**Target mean nearest-neighbour distance of BaZrAl2O6 (R32): scan over pressure**

This search looked for the pressure at which BaZrAl2O6 (R32) had a mean nearest-neighbour distance of 1.9832 Å, within 0.0009 Å. All runs used rigid-ion Morse in LAMMPS. Only the settings 0, 2, 4 and 6 GPa were accessible to the calculations.

The first run, at 0 GPa, gave 2.0011 Å. The value at that point was too high. Since pressure usually brings the atoms closer together, the next run used 4 GPa, which gave 1.9884 Å. A linear estimate from the last two runs put the target at about 5.6 GPa, so we ran at 6 GPa, the closest setting available. It gave 1.9826 Å. This was within the tolerance, and the search ended there.